At what shear strain between [110] and [001] is the band gap of AlP (zinc blende) 2.47 eV, to within 0.01 eV? We find out with HISS calculations in the unnamed plane-wave code. The geometries are those relaxed beforehand with r2SCAN. Runs are possible only at 0, +1.5, +3 and +4.5 %.

Starting at 0 %, the calculation returns 2.63 eV.
The first run uses the setting at one end of the range and gives a value that is too high. Only settings on one side remain, so +1.5 % comes next. It gives 2.56 eV.
By a straight line through the two latest runs, the target falls at about +3.4 %. The closest setting, +3 %, yields 2.47 eV.
The run at +3 % gives 2.47 eV, close enough to 2.47 eV. That ends the search after three runs.